**What biaxial strain in the (0001) plane brings the density of W4MoN5 (P-6m2) to a target value**

Using PET-MAD-S 1.6 in UPET 0.3.1, I searched for the biaxial strain in the (0001) plane at which W4MoN5 (P-6m2) has a density of 14.66 g/cm³, within 0.03 g/cm³. Settings other than -1.6, -0.8, 0, +0.8 and +1.6 % could not be run, so only those values are covered.

A first run at 0 % yields 14.79 g/cm³. Here the physics helps: stretching a crystal usually lowers its density. With the current value too high, the search moves to +1.6 %, giving 14.51 g/cm³. Drawing a straight line through the last two points puts the target near +0.74 %. At +0.8 %, the closest setting available, the result is 14.65 g/cm³. Close enough: the result is within tolerance, and three runs were needed in total.